PtRu2 (Immm): finding the thickness of a film with (001) faces that gives a chosen mean nearest-neighbour distance

At what thickness of a film with (001) faces does the mean nearest-neighbour distance of PtRu2 (Immm) reach 2.52 Å, within 0.01 Å? Calculations with PBEsol in GPAW answer this question. Only the settings 4.1, 8.2, 12.2 and 16.3 Å can be computed.

We begin at 12.2 Å. The result is 2.62 Å. This is too high. One run does not show which way to go, so a second run follows at 8.2 Å. It gives 2.59 Å.

The direction was right, but the step was too short. At 4.1 Å, further along, the value is 2.52 Å. The result falls within the tolerance around the target. The search is complete after three runs.